Find the strain along [11-20] under uniaxial stress that brings the volume per atom of Nb3W2Mo (P3m1) to 16.94 Å³ within 0.01 Å³. Calculations use PBE in VASP. We may carry out runs at -1.6, -0.8, 0, +0.8 and +1.6 % and at no intermediate or additional settings.

At +1.6 % the result is 16.97 Å³. The value so far is too high. Since stretching a crystal usually gives it more volume, the next setting to try is 0 %, which gives 16.90 Å³. A linear estimate from the last two runs puts the target near +0.91 %. We take the closest setting, +0.8 %, and obtain 16.93 Å³. This is within the tolerance of the target, so the search ends here.